The question was which of 13 crystals with the fluorite structure had a Young's modulus of 98 GPa, within 10 GPa. We calculated the Young's modulus one candidate at a time, with LDA in VASP 6.6.1.

Earlier calculations had already given us the volume per atom of all the candidates. They are listed here.

| candidate | volume per atom (Å³) |
|---|---|
| SrCl2 | 26.348 |
| AgSn2 | 24.142 |
| YH2 | 11.150 |
| BaH2 | 19.695 |
| VO2 | 8.409 |
| CoSi2 | 12.310 |
| HfO2 | 10.323 |
| PtSn2 | 22.056 |
| LaH2 | 14.316 |
| NiSi2 | 12.838 |
| CdF2 | 12.514 |
| SnO2 | 10.720 |
| RhSn2 | 20.620 |

Earlier work on crystals with the fluorite structure had shown that a larger volume per atom mostly meant a lower Young's modulus, so we chose accordingly. The search began with CoSi2, at 203 GPa. With the result above the target, we chose BaH2, which had a larger volume per atom at 19.695 Å³, and got 45 GPa. It was too low, so we went for a crystal with a smaller volume per atom. That was LaH2, at 14.316 Å³, and it came out at 84 GPa. Going by a straight line through the two latest results, we wanted a volume per atom near 12.385 Å³. That pointed to CdF2, with 12.514 Å³, which gave 100 GPa. That matched 98 GPa, which made this the crystal we had been after.